We want to know at which biaxial strain in the (001) plane the density of La2ScAlO6 (I4/m) comes to 5.85 g/cm³, allowing a deviation of 0.01 g/cm³. Calculations with PBE in SIESTA give the answer. You may choose only among 0, +1, +2 and +3 %, since no other settings can be run.

The first run, at 0 %, gives 6.01 g/cm³. To correct a value that is too high, we use the fact that stretching a crystal usually lowers its density. This leads to +1 %, and the run gives 5.93 g/cm³. A straight line through the last two runs reaches the target at about +2.0 %. The nearest available setting is +2 %, which gives 5.85 g/cm³. This is within the tolerance, so the search ends after three runs.